For SrCaCl4 (R-3m), the band gap should come to 4.031 eV, within 0.060 eV. Calculations with PBE in Quantum ESPRESSO 7.5 determine the share of Cl replaced by Br needed. Calculations are available only at the following settings: 0, 25, 50, 75 and 100 %.

Starting at 0 %, the run gives 5.146 eV. Starting at an extreme setting gave a value above the target. The remaining candidates therefore all lie on one side, and 50 % is tried next. The result is 4.568 eV. The last two runs, joined by a straight line, point to about 96 %. The run at 100 %, the nearest setting, gives 4.014 eV. With this value inside the tolerance, no further runs are needed.